In this example we want to find the share of Cl replaced by Br at which the volume per atom of AgCl (rock salt) comes to 22.3 Å³, within 0.2 Å³. We answer this with calculations using GFN1-xTB in tblite. Only 0, 25, 50, 75 and 100 % are available as settings for the runs, and any answer must be chosen from among them.

At 75 %, the starting point of the search, the result is 24.4 Å³. So far the result is too high. With only one point we do not know which way the setting should move, so a second run at 50 % follows, giving 23.5 Å³. A linear estimate from the last two runs points to roughly 17 %. The nearest setting we can use is 25 %, which gives 22.6 Å³. The last step went in the right direction but not far enough, so we continue further to 0 %. This gives 21.7 Å³. The target 22.3 Å³ lies between the results for 0 % and 25 %, which are neighbouring settings, yet neither result falls within the tolerance. The closer of the two is 25 %, with 22.6 Å³. A straight line between the two results would reach the target at about 17 %.